At which biaxial strain in the (001) plane does the in-plane stress of Zn5SeS4 (I-4m2) come to -1.2 GPa, within a tolerance of 0.2 GPa? This is established through calculations with PET-OMat-S using UPET 0.3.1. Only the settings -2.4, -1.2, +1.2 and +2.4 % are accessible to calculation.

The starting point is +2.4 %, which gives 1.9 GPa. It is known that more stretching needs more tensile stress. As the value at this stage is too high, the search proceeds to -1.2 %, which gives -1.1 GPa. The target is thereby reached within the tolerance, and the search closes after two runs.